We searched 8 films that contain gallium for one with an electron affinity of 4.24 eV, within 0.05 eV, calculating the electron affinity of each candidate in turn with PBE in VASP 6.6.1. The calculations started from crystal structures that had been relaxed with PBEsol.

Earlier calculations had given the band gap for every candidate. The values were as follows.

```
candidate,crystal structure,film,band gap (eV)
ScAlGaN3(11-20),P3m1,9.7 Å,1.944
GaInN2(11-20),P3m1,10.1 Å,0.766
GaInSb2(11-20),R3m,4.5 Å,1.021
Ga3Sb2As(11-20),P3m1,8.5 Å,0.675
Al2GaP3(11-20),P3m1,5.8 Å,0.457
GaIn2As3(100),I-4m2,6.3 Å,0.260
GaAlN2(010),Pmc2_1,16.3 Å,2.351
GaCuSeS(010),Cc,11.5 Å,1.100
```

For films that contain gallium, earlier results had shown that the band gap and the electron affinity mostly moved in opposite directions, with a larger band gap giving a smaller electron affinity. We relied on this when choosing.

We started with GaInSb2(11-20), which gave 3.76 eV. That was too low, so a crystal with a smaller band gap came next: Al2GaP3(11-20), whose band gap was 0.457 eV. It gave 5.12 eV. From the last two results, a linear estimate pointed to a band gap of about 0.822 eV. Among the remaining candidates, GaInN2(11-20) was closest, with 0.766 eV, and its result was 4.59 eV. No crystal was found. The guiding rule, together with the values obtained so far, narrowed the expected band gap to the range from 0.766 eV to 1.021 eV, yet no candidate left untried lay within it. The nearest value came from GaInN2(11-20), which gave 4.59 eV.